We ask at which pressure the lattice parameter a of ZrGeO4 (I-4m2) reaches 3.842 Å, within 0.003 Å, and answer this with PET-OMat-S calculations in UPET 0.3.1. Runs are available at 0, 2, 4, 6 and 8 GPa and at no other settings.

Our first calculation was done at 0 GPa. It yields 3.855 Å. The value so far is too high. Since pressure usually shortens the lattice parameters, the next run moved to 2 GPa, which gave 3.840 Å. The result falls within the tolerance, so this setting is the one we keep.